The biaxial strain in the (100) plane is varied until the calculated density of NaLiCr2F8 (Immm) comes within 0.01 g/cm³ of 3.21 g/cm³. All runs use PBEsol in the unnamed code. The setting can take only the values 0, +0.8, +1.6 and +2.4 %, and no others are available for calculation.

The search begins at 0 %, where the result is 3.34 g/cm³. At this stage the result was too high. It is known that stretching a crystal usually lowers its density. Accordingly, the search moved to +1.6 %, where the calculated value was 3.26 g/cm³. The straight line through the two most recent points crosses the target at about +2.60 %. A run at +2.4 %, the nearest available setting, gives 3.21 g/cm³. As this is within the tolerance of the target value, no further runs were made. The search required three runs.